## Determination of the thickness of a film with (100) faces that yields a prescribed mean nearest-neighbour distance in IrSbS (Pmn2_1)

At which thickness of a film with (100) faces does the mean nearest-neighbour distance of IrSbS (Pmn2_1) come to 2.3675 Å, within 0.0004 Å? This is determined below with PET-MAD-S 1.6 in UPET. The settings considered here are restricted to 3.8, 5.8, 7.7 and 9.6 Å.

The first run, at 5.8 Å, yields 2.3685 Å. The result exceeds the target. A second run, at 7.7 Å, is needed to establish the direction, and it gives 2.3759 Å.

The previous step was in the wrong direction. The next run is therefore made at 3.8 Å, on the opposite side, and gives 2.3675 Å. The target is thus reached within the tolerance, and the search was completed after three runs.